Task: among 11 crystals that contain niobium, find one with a density of states near the Fermi level of 1.40 states/eV per atom, within 0.03 states/eV per atom. Each candidate is calculated in turn with vdW-DF in SIESTA 5.4.2. The crystal structures were relaxed beforehand with a different method, r2SCAN.

The candidates and their known mean atomic mass are listed here.

```
candidate         mean atomic mass (u)
Nb5Te4 (I4/m)                   108.33
Ti3Nb3C4 (P-3m1)                 47.04
TaNb2N3 (P-3m1)                  68.13
TaNbMoC3 (P3m1)                  67.64
TiTaNbC3 (P3m1)                  59.63
Nb5S4 (I4/m)                     65.86
Zr3NbC2N2 (R-3m)                 52.33
TaNbVC3 (P3m1)                   60.14
NbIr2Mo5 (P-4m2)                119.64
Nb5Se4 (I4/m)                    86.71
Ta6Nb (R-3)                     168.37
```

Earlier results for crystals that contain niobium help here. In these, the density of states near the Fermi level is mostly higher when the mean atomic mass is higher.

Start with TaNbMoC3. The result is 0.49 states/eV per atom.

The value is too low. A higher mean atomic mass should help, so we try Ta6Nb (168.37 u). It gives 1.39 states/eV per atom.

So this is the crystal we wanted. It meets 1.40 states/eV per atom.